The aim was to find, among 10 crystals of space group Pmmm, a crystal with a density of 9.17 g/cm³ within 0.20 g/cm³. Calculations used PBE in CP2K, one candidate after another.

The mean atomic mass of each candidate is known and given in the table.

| candidate | mean atomic mass (u) |
|---|---|
| Sc2Cu3Ru3C2 | 61 |
| Si2GeSnO8 | 31 |
| TiTaSi2 | 71 |
| HfSiGe2O8 | 40 |
| Zr2HfTaSi4 | 82 |
| Ta3Si5 | 85 |
| Hf2SiGe | 114 |
| VMoSi2 | 51 |
| Ti4TaNb2Al9 | 50 |
| BaSrHfTiO6 | 55 |

Among crystals of space group Pmmm, a higher mean atomic mass mostly goes with a higher density, according to earlier results. This trend guided the search.

1. The first calculation, for VMoSi2, gives 6.13 g/cm³.
2. To raise the result, we chose Ta3Si5, whose mean atomic mass is higher (85 u). This gives 9.17 g/cm³.

It is therefore the crystal we were looking for. The search took two runs.